### Search over biaxial strain in the (0001) plane for a target minimum direct gap of Cd2TeSe (R3m)

This search looked for the biaxial strain in the (0001) plane that brought the minimum direct gap of Cd2TeSe (R3m) to 0.66 eV, within 0.01 eV, using GLLB-SC calculations in GPAW. Relaxed structures were taken from prior PBE calculations. The calculations could be set up only at the following settings: -2.4, -1.2, 0, +1.2 and +2.4 %.

The starting point was +2.4 %, where the value came out as 0.80 eV. The value from the first run, made at the edge of the available settings, was too high. This left settings on one side only. 0 % came next and gave 0.71 eV.

From the last two runs, a linear estimate placed the target near -1.3 %. The closest setting that could be used was -1.2 %, where the value was 0.66 eV. The result matched the target of 0.66 eV within the tolerance, and no further runs were made.

The table below lists all runs described above, in the order in which they were made.

```
strain (%)  minimum direct gap (eV)
2.4                            0.80
0                              0.71
-1.2                           0.66
```